## Adjusting the pressure until ZrHf3O8 (Cmmm) has the required lattice parameter c

Which pressure puts the lattice parameter c of ZrHf3O8 (Cmmm) at 3.5602 Å, within 0.0020 Å? Calculations with r2SCAN in VASP settle it. Runs are only available at 0, 2.5, 5 and 7.5 GPa.

Starting at 7.5 GPa: 3.5387 Å. Since pressure usually shortens the lattice parameters and the value so far is too low, 2.5 GPa is the next setting to try. It gives 3.5589 Å. This is within the tolerance, and the search is done.